## The volume per atom of crystals of space group P2_1 and a search for a target value

Using UPET with PET-OMat-S, the volume per atom is calculated for one candidate at a time, to find which of 14 crystals of space group P2_1 has a value of 15.61 Å³, within 0.30 Å³. The mean atomic mass of each candidate is already known and is listed in the table below.

```
candidate   mean atomic mass (u)
AlCo2Si                       43
CoMoGe2                       75
MgAlPt2                      110
CoNiSiGe                      55
CoRuSiGe                      65
WTeO6                         51
Al2CoIr                       76
CrCoSi2                       42
Al2CoCu                       44
FePtSi2                       77
CoPdSi2                       55
Pt2BiP3                      115
Na5InSe2S2                    45
PdMoSi2                       65
```

For crystals of space group P2_1, previous calculations suggest that a higher mean atomic mass usually goes together with a larger volume per atom. The search made use of this trend.

The search starts with CoRuSiGe, which gives 12.92 Å³. This is too low, so the next candidate has a higher mean atomic mass: FePtSi2, with 77 u. It gives 12.65 Å³. The result for FePtSi2 moved away from the target, against the rule of thumb, so the mean atomic mass is not all that counts. The search goes on from here. Since the result is below the target, a crystal with a higher mean atomic mass is chosen next. This is MgAlPt2, whose mean atomic mass is 110 u, and it gives 15.54 Å³. This result is close enough to the target of 15.61 Å³, so the search ends with this crystal after three runs.